We want to find the thickness of a film with (0001) faces at which VSi2 (P6_222) has a surface energy of 2.423 J/m², give or take 0.004 J/m². The runs use PBEsol in VASP 6.6.1. Keep in mind that calculations can be run only at 4.2, 6.3, 8.4 and 10.5 Å, so the answer has to be one of these settings.

We start at 8.4 Å and obtain 2.410 J/m². The result lies below the target, but a single run says nothing about the direction. A second run at 10.5 Å gives 2.423 J/m². This meets the target of 2.423 J/m² within the tolerance, so no further runs are needed.